Finding the wanted effective electron mass among crystals of space group Cm

I search 15 crystals of space group Cm for an effective electron mass of 0.40 mₑ, within 0.02 mₑ. Each candidate gets its own RPBE calculation in SIESTA. The structures come from an earlier relaxation with PBE, not with the method used here.

Here is the band gap for each candidate, as known from earlier calculations.

```json
[
  {"candidate": "Na3Ag3Au2Se4", "band gap (eV)": 0.773},
  {"candidate": "Al4Ga4As5PN2", "band gap (eV)": 0.522},
  {"candidate": "Si7Ge3", "band gap (eV)": 0.534},
  {"candidate": "Na3Li2Ag3Se4", "band gap (eV)": 0.540},
  {"candidate": "ZnBe5O6", "band gap (eV)": 4.212},
  {"candidate": "K2Na3Ag3Se4", "band gap (eV)": 1.149},
  {"candidate": "Al2B2PN3", "band gap (eV)": 1.756},
  {"candidate": "YAl2In2N5", "band gap (eV)": 1.331},
  {"candidate": "Ga2B2PN3", "band gap (eV)": 1.184},
  {"candidate": "Sc2TiSiO7", "band gap (eV)": 3.973},
  {"candidate": "Y2SiGeO7", "band gap (eV)": 4.581},
  {"candidate": "MnHgS2", "band gap (eV)": 0.912},
  {"candidate": "Al2Ga2InSb5", "band gap (eV)": 0.355},
  {"candidate": "Si3Ge", "band gap (eV)": 0.415},
  {"candidate": "MgZn6O7", "band gap (eV)": 1.249}
]
```

I let earlier results for crystals of space group Cm guide the choice. In those, the effective electron mass is mostly larger where the band gap is larger.

1. My first calculation is for Si7Ge3 and gives 0.27 mₑ.
2. Since the result lies below the target, I pick Na3Ag3Au2Se4, whose band gap is larger at 0.773 eV. It gives 0.41 mₑ.

That is within the tolerance, so this is the crystal the search was for.